Using MACE-MPA-0 in MACE, we search for the share of Co replaced by Pt at which the mean nearest-neighbour distance of CoNiPd2 (R3m) equals 2.616 Å within 0.003 Å. Calculations can be run at 0, 25, 50, 75 and 100 % and at no other settings.

At 25 %, the first run gives 2.588 Å. The value is too low. With one run the direction is unknown, so we try 0 %, which gives 2.579 Å. That step increased the distance to the target. The next run, at 50 % on the other side, gives 2.600 Å.

Still short of the target after a step in the right direction. The next run, at 75 %, gives 2.617 Å. The target, 2.616 Å, is met within tolerance. Search complete. Interpolated between runs, exactly 2.616 Å corresponds to about 73.5 %.